Using SIESTA 5.4.2 and RPBE, the volume per atom of 13 crystals that contain scandium is calculated one candidate at a time until a value of 14.8 Å³ within 0.5 Å³ is found. Each candidate is listed below with its known mean atomic mass.

| candidate | structure | mean atomic mass (u) |
|---|---|---|
| Na2LiSc3S6 | P2/m | 31.7 |
| YScN2 | P4/mmm | 40.5 |
| ScInO3 | R32 | 41.6 |
| ScAlO3 | C2/m | 24.0 |
| Sc2GeTe4 | I-4m2 | 96.1 |
| CsScMo2O8 | P-3m1 | 41.5 |
| ScPt | CsCl type | 120.0 |
| LaSc2BiO6 | R32 | 53.4 |
| Sc2AlInO6 | R3 | 32.8 |
| Lu2ScZn9 | P-3m1 | 81.9 |
| ScAlO3 | R3c | 24.0 |
| Sc2AlGaO6 | R3 | 28.3 |
| LaYSc2O6 | R3 | 41.4 |

For crystals that contain scandium, earlier results indicate that the volume per atom is mostly larger where the mean atomic mass is higher. Candidates are chosen accordingly. A value of 22.2 Å³ is calculated for the first candidate, CsScMo2O8. As the last value lies above the target, ScAlO3 (C2/m), with a lower mean atomic mass of 24.0 u, follows. It yields 11.7 Å³. A linear estimate from the last two results places the target at a mean atomic mass near 29.2 u. The closest remaining candidate is Sc2AlGaO6, at 28.3 u, which yields 10.8 Å³. For Sc2AlGaO6, the result departs from the target, against the expected tendency. This shows that more than the mean atomic mass is involved. The search proceeds. With the result too low, YScN2 is calculated next, as its mean atomic mass of 40.5 u is higher. The value obtained is 13.5 Å³. As the last value lies below the target, LaYSc2O6, with a higher mean atomic mass of 41.4 u, follows. It yields 15.1 Å³. This result is close enough to 14.8 Å³, and the crystal is taken as the one sought. In total, five runs were made.